The aim is to find, among 9 films with (110) faces, one with a surface energy of 0.621 J/m², within 0.040 J/m². Candidates are calculated one after another with PET-OMat-S in UPET 0.3.1.

The mean nearest-neighbour distance of each candidate is known from earlier calculations:

\begin{tabular}{lrrr}
\hline
candidate & crystal structure & film & mean nearest-neighbour distance (Å) \\
\hline
Sc6As2S(110) & C2/m & 7.0 Å & 2.6068 \\
Si3C(110) & Imm2 & 12.9 Å & 1.8950 \\
CdCoIrSi(110) & P4mm & 6.0 Å & 2.4885 \\
WMoSi4(110) & Cmme & 3.9 Å & 2.3949 \\
AlCoCu(110) & I4mm & 8.0 Å & 2.4245 \\
BaS(110) & rock salt & 20.2 Å & 3.1463 \\
TiVMnCo(110) & P4mm & 6.2 Å & 2.4250 \\
CoCu3(110) & Fm-3m & 8.1 Å & 2.4672 \\
Al2CoRu(110) & P4/mmm & 6.2 Å & 2.4986 \\
\hline
\end{tabular}

In films with (110) faces, as earlier results show, the surface energy mostly falls as the mean nearest-neighbour distance rises: a larger mean nearest-neighbour distance goes with a lower surface energy. This guides the search. The first calculation, for CdCoIrSi(110), gives 1.469 J/m². That is too high, so the next candidate has a larger mean nearest-neighbour distance: BaS(110), with 3.1463 Å. It gives 0.642 J/m². This is the crystal the search was aiming for.